# The electron affinity of single layers and the search for a target value

The aim was to find, among 8 single layers, a crystal with an electron affinity of 3.85 eV within 0.03 eV. Calculations used PBEsol in CP2K, one candidate after another. The structures used here had been relaxed with PBE. We list below the band gap of each candidate. The values come from earlier calculations.

| candidate | band gap (eV) |
|---|---|
| Bi2SeS2 | 1.24 |
| Zr2TeSe3 | 0.24 |
| Sb2SeS2 | 1.71 |
| P2SeS2 | 2.14 |
| WS2 | 1.82 |
| PtS2 | 1.75 |
| ZrSnF6 | 4.96 |
| As2SeS2 | 1.94 |

For single layers, earlier results show that the electron affinity is mostly smaller where the band gap is larger. The search made use of this.

ZrSnF6 was calculated first. It gives 2.03 eV. To raise the result, we chose P2SeS2, whose band gap is smaller (2.14 eV). This gives 3.83 eV. It is therefore the crystal we were looking for. The search took two runs.